## Screening crystals that contain gallium by band gap

Which of 14 crystals that contain gallium has a band gap of 0.93 eV, within 0.10 eV? Candidates are calculated one at a time with LDA using CP2K. The input structures had been relaxed with PBEsol.

For every candidate, the mean atomic mass is already available. The list follows.

| candidate | mean atomic mass (u) |
|---|---|
| GaB3As4 (P-43m) | 50.23 |
| Sc4GaInN6 (C2/m) | 37.37 |
| ScAlGaN3 (P3m1) | 30.61 |
| Al2GaInBP5 (R3m) | 40.42 |
| Y2GaInN4 (P4/mmm) | 52.30 |
| Ga3As2P (P3m1) | 65.00 |
| ScAl2GaN4 (P-42m) | 28.08 |
| Ga2InBiO6 (R3) | 55.92 |
| Al4GaIn3 (Pm) | 65.26 |
| YAlGa2N4 (P-42m) | 38.92 |
| ScGa3O6 (R3) | 35.01 |
| GaN (zinc blende) | 41.87 |
| ScGaIn2N4 (R-3m) | 50.04 |
| Al2GaInP4 (Cm) | 45.30 |

Earlier results for crystals that contain gallium show a trend. Those with a higher mean atomic mass mostly have a smaller band gap. This trend guides the choice of candidates.

1. The first candidate is GaB3As4. Its band gap comes out as 0.51 eV.
2. The value falls short of the target. The search moves to a lower mean atomic mass. Al2GaInP4 has 45.30 u and gives 1.38 eV.
3. A linear estimate from the last two results points to a mean atomic mass near 47.85 u. The closest remaining candidate is ScGaIn2N4 (50.04 u). Its result is 0.98 eV.

The search is complete after three runs. This crystal meets the target.